In this exercise, we look for the share of P replaced by As at which MgP4 (P2_1/c) has a median optical transition energy of 3.90 eV, to within 0.05 eV. The calculations use r2SCAN+rVV10 in VASP 6.6.1. Before these calculations, all structures were relaxed with HSE06. You can only run the calculation at the following settings: 0, 12.5, 50, 75 and 100 %.

Our first run is at 12.5 %. The result is 4.70 eV. We are above the target. To find out which direction helps, we run at 50 % as well, which gives 4.34 eV. From a straight line through the last two points, the target should lie near 96 %. The closest setting we can use is 100 %, and there the result is 3.87 eV. This is within the tolerance, so the search ends here.